Which biaxial strain in the (0001) plane gives MoSe2 (R3m) a density of 7.471 g/cm³, within 0.020 g/cm³? Calculations with PBE+D3(BJ), carried out in GPAW, settle this. The accessible settings are limited to -3, -2, -1 and 0 %.

The search begins at 0 %, which yields 7.159 g/cm³. So far the value is too low. The relevant fact is that stretching a crystal usually lowers its density. Accordingly, -1 % is tried next. Its result is 7.258 g/cm³. A linear estimate from the last two results points to about -3.2 %. The closest setting that can be used is -3 %. It yields 7.467 g/cm³. This lies within the tolerance of the target, and the search ends.